# Locating a required volume per atom among crystals of space group P6_3/mmc

Calculations with PET-OMAD-S+D3(BJ) in UPET are used to find which of 8 crystals of space group P6_3/mmc has a volume per atom of 25.611 Å³ to within 0.400 Å³, treating one candidate at a time. The following table lists the candidates with their previously known mean atomic mass.

| candidate | mean atomic mass (u) |
|---|---|
| InCuO2 | 52.59 |
| LiO | 11.47 |
| Ba3ReH7 | 55.02 |
| AlN | 20.49 |
| NaNbSe2 | 68.46 |
| CsLuS2 | 93.00 |
| AlCuO2 | 30.63 |
| GaCuO2 | 41.32 |

Among crystals of space group P6_3/mmc, earlier results indicate that a higher mean atomic mass mostly goes with a larger volume per atom. The search uses this as a guide. The first crystal taken up is AlN, and its volume per atom is found to be 9.600 Å³. As the value is too low, a candidate with a higher mean atomic mass is selected, namely NaNbSe2, with 68.46 u. Its result is 18.973 Å³. To bring the result up, a candidate with a higher mean atomic mass is needed. The next calculation is for CsLuS2, with a mean atomic mass of 93.00 u, and gives 25.555 Å³. This lies within the tolerance, and the crystal is accordingly the one being looked for.